Which of 11 crystals that contain strontium has a bulk modulus of 42.1 GPa, within 5.0 GPa? The bulk modulus is calculated one candidate at a time with SevenNet-0 in SevenNet. Earlier calculations give the formation energy for each candidate. These values are listed below.

```
candidate,structure,formation energy (eV/atom)
Sr4Sb2O,I4/mmm,-1.5866
BaSrNb2O6,P4/mmm,-2.7979
BaSrZrTiO6,Pmm2,-3.1997
SrSn3Te4,Pm-3m,-0.6548
Ba2SrCaAg4Bi4,C2/m,-0.6419
Sr2TiN2Cl2,I4/mmm,-1.7390
Sr2NbAlO6,P4/mmm,-2.9345
Sr2IrSnO6,P4/mmm,-1.8682
SrPb2F6,P-3m1,-2.8867
SrCaRu2O6,Imm2,-1.8020
SrZrNi2Sb2,R3m,-0.7118
```

The choice is guided by earlier results for crystals that contain strontium. In these, the bulk modulus is mostly lower where the formation energy is higher.

1. We start with Ba2SrCaAg4Bi4, which gives 33.0 GPa.
2. This is too low. A crystal with a lower formation energy is next: SrSn3Te4, with −0.6548 eV/atom. It gives 37.6 GPa.

This meets the target of 42.1 GPa. The search ends here.